## Finding a target minimum direct gap among crystals that contain titanium

Task: which of 8 crystals that contain titanium has a minimum direct gap of 4.2 eV, within 0.1 eV? We calculate the minimum direct gap with rVV10 in Quantum ESPRESSO, one candidate at a time.

The mean atomic mass of each candidate is already known. It is listed below.

```
candidate              mean atomic mass (u)
BaSrTi2O6 (Fm-3m)                     41.67
TiSi2O6 (C222)                        22.23
Sc2TiPbO6 (R32)                       44.10
Hf3TiS8 (P-3m1)                       69.98
TiPtSi (half-Heusler)                 90.34
TiCoSb (half-Heusler)                 76.19
TiWO5 (I4mm)                          44.53
BaCaTi2O6 (P4/mmm)                    36.91
```

We use a trend from earlier results. In crystals that contain titanium, a higher mean atomic mass usually comes with a smaller minimum direct gap.

Candidate 1 is TiPtSi. We get a minimum direct gap of 1.7 eV.

The result is too low. Next comes a crystal with a lower mean atomic mass. We take BaCaTi2O6 (36.91 u) and get 2.0 eV.

Too low. We move to a lower mean atomic mass and choose TiSi2O6, whose mean atomic mass is 22.23 u. The result is 4.1 eV.

This value is close enough to 4.2 eV. We have found our crystal.